# Target formation energy within a set of crystals that contain magnesium

Which of 15 crystals that contain magnesium has a formation energy of -1.3217 eV/atom, within 0.1000 eV/atom? To answer this, candidates are calculated one after another using PBEsol+D3 in SIESTA.

The candidates and their volume per atom, as obtained in earlier calculations, are tabulated below.

| candidate | volume per atom (Å³) |
|---|---|
| MgB2I8 (P-3m1) | 37.3 |
| Mg2HgSe2S (I-4m2) | 25.3 |
| Mg3Te2S (I-4m2) | 28.8 |
| Ca2MgZnI2N2 (Cmm2) | 23.7 |
| Mg3Zn3Se5O (R32) | 21.2 |
| NaMgF3 (Cmcm) | 11.0 |
| Mg4TeS3 (P3m1) | 24.8 |
| MgZnCl4 (C2/m) | 20.7 |
| MgCdSe2 (P3m1) | 26.4 |
| MgZnO2 (P-3m1) | 9.4 |
| MgZnO2 (R-3m) | 9.4 |
| Mg2Zn3CdO6 (P3m1) | 10.0 |
| Mg5ZnS6 (Cmmm) | 17.1 |
| NaMgF3 (cubic perovskite) | 12.1 |
| Mg2HgTe2Se (I-4m2) | 30.9 |

For crystals that contain magnesium, previous results indicate that the formation energy is mostly higher where the volume per atom is larger, and the search makes use of this.

First to be calculated is MgZnO2 (P-3m1), with a formation energy of -2.2510 eV/atom. The result lies below the target. The next choice, Mg5ZnS6, has a larger volume per atom of 17.1 Å³ and gives -1.5508 eV/atom. A straight line through the two most recent results gives an estimated volume per atom of 19.6 Å³ for the target. MgZnCl4, whose volume per atom of 20.7 Å³ is the nearest available, gives -1.7090 eV/atom. With MgZnCl4 the value drifted away from the target instead of approaching it. This indicates that the volume per atom is not the whole story, and the search continues. Since the result is below the target, Mg4TeS3 is chosen next for its larger volume per atom of 24.8 Å³. Its result is -1.3275 eV/atom. This is the crystal that was sought, and the search ends here.